Pressure as a means to set the minimum direct gap of GeC (wurtzite)

At which pressure does the minimum direct gap of GeC (wurtzite) come to 3.20 eV, within 0.02 eV? This is answered with GFN1-xTB in tblite. The calculations cover only the settings 0, 1.5, 3 and 4.5 GPa.

At 0 GPa, the first run gives 2.98 eV. The opening run used the extreme setting at one end. Its result was too low. So the search moves inward to 3 GPa. This gives 3.19 eV. That is within the tolerance, so no further run is needed.